The task: find, among 10 crystals that contain nitrogen, a crystal whose band gap equals 4.003 eV to within 0.200 eV. revPBE calculations in GPAW 26.7.0 handle one candidate at a time. All structures were relaxed with PBEsol before these calculations. The table below lists the known mean atomic mass of each candidate.

| candidate | structure | mean atomic mass (u) |
|---|---|---|
| Hf2N | rutile | 123.66 |
| Ti2N | rutile | 36.58 |
| Sn3N4 | P6_3/m | 58.88 |
| Zr3Si3N8 | C2 | 33.57 |
| Ta3N5 | Cmcm | 76.61 |
| SiGeN2O | P2_1 | 28.95 |
| ZrHfCN | P4/mmm | 73.93 |
| Al5GaN6 | P31m | 24.06 |
| YAlGaN3 | Cc | 37.94 |
| Si2GeN4 | Imma | 26.40 |

We let earlier results guide the choice: for crystals that contain nitrogen, the band gap is mostly smaller where the mean atomic mass is higher.

Hf2N comes first. Its band gap is 0.000 eV.

The result falls short of the target. Next comes YAlGaN3, whose mean atomic mass is lower at 37.94 u, and it yields 2.474 eV.

That is too low, so we take a crystal with a lower mean atomic mass: Al5GaN6, with 24.06 u. It gives 3.824 eV.

With this the target 4.003 eV is reached, and this crystal is our answer. The search uses three runs.